We want the biaxial strain in the (001) plane at which the density of Fe2PdIr (P4/mmm) comes to 12.382 g/cm³, give or take 0.020 g/cm³, and we are finding it with PBE in VASP. Only -1.6, -0.8, 0, +0.8 and +1.6 % are open to us as settings for the runs.

Starting from +0.8 %, we get 12.461 g/cm³.

So far the result is too high. Since stretching a crystal usually lowers its density, we moved to +1.6 % next, and that gave 12.383 g/cm³.

This meets the target of 12.382 g/cm³ within the tolerance, and the search is finished.